We looked for the pressure that brings the density of HfNiSi2 (Pmma) to 8.152 g/cm³, with a tolerance of 0.030 g/cm³, using PBE in GPAW 26.7.0. Our choice was restricted to the settings we could actually run, which were 0, 3, 6 and 12 GPa.

The first run, at 0 GPa, gives 7.989 g/cm³. Since pressure raises the density and our value was too low, it made sense to try 3 GPa next. That run gave 8.163 g/cm³. This is close enough to 8.152 g/cm³, and we are done after two runs.